Using PET-OMat-S in UPET 0.3.1, we compute the maximum zone-centre phonon frequency without LO shift of 11 crystals of space group Cm one by one until a candidate reaches 566.4 cm⁻¹ within 10.0 cm⁻¹. Earlier calculations give the following values of volume per atom for the candidates.

```
candidate    volume per atom (Å³)
ZrNb2MoN4                    11.2
Si8GeSn3                     25.9
Ge2Sb2Te4Se                  31.6
AlNiCu                       12.2
Si2Ge7Sn3                    26.2
W5Mo3N8                      10.2
Si9Sn                        21.7
Sc2AlInN4                    11.2
Al5In3P8                     22.8
AlGaInP3                     22.6
Y2Sc2GaN5                    12.7
```

The choice of candidates follows a trend seen in earlier results for crystals of space group Cm. In these, a larger volume per atom usually comes with a lower maximum zone-centre phonon frequency without LO shift. AlGaInP3 comes first, with a calculated maximum zone-centre phonon frequency without LO shift of 413.5 cm⁻¹. The value falls short of the target. We therefore choose Y2Sc2GaN5, whose volume per atom is smaller at 12.7 Å³, and obtain 570.5 cm⁻¹. With this result inside the tolerance, the search identifies this crystal and concludes after two runs.